A density of 3.16 g/cm³, within 0.20 g/cm³, is the target for a search among 12 crystals that contain tellurium. The calculations use MACE-MPA-0 in MACE, one candidate after another.

The mean atomic mass of the candidates, known in advance, is listed below.

```
candidate    structure  mean atomic mass (u)
Mg3CdTe3Se        Pmm2                    81
Hf2TeSO2          P2_1                    91
TeO2        P2_12_12_1                    53
Ga2TeS            R-3m                    75
Ba4Te3Se         Pm-3m                   126
Pb4TeSeS2        I-4m2                   137
NaAsTeSe          P3m1                    76
CdTe         rock salt                   120
Mg4TeSe2S         P3m1                    52
Co3Bi2Te2         C2/m                   121
MnFeTe2          P-3m1                    91
CrTe         NiAs type                    90
```

For crystals that contain tellurium, earlier results link a higher mean atomic mass to a higher density in most cases. The choice of the next candidate follows this trend.

The first candidate is Ba4Te3Se, with a density of 4.92 g/cm³. Too high, so the search moves to a lower mean atomic mass. The choice is Hf2TeSO2, with 91 u, which gives 9.05 g/cm³. The rule of thumb fails for Hf2TeSO2, whose result moved away from the target. The mean atomic mass does not settle the matter alone. Since the value lies above the target, Mg4TeSe2S is chosen next for its lower mean atomic mass of 52 u. It yields 3.09 g/cm³. This is the crystal that was looked for, and the search stops here.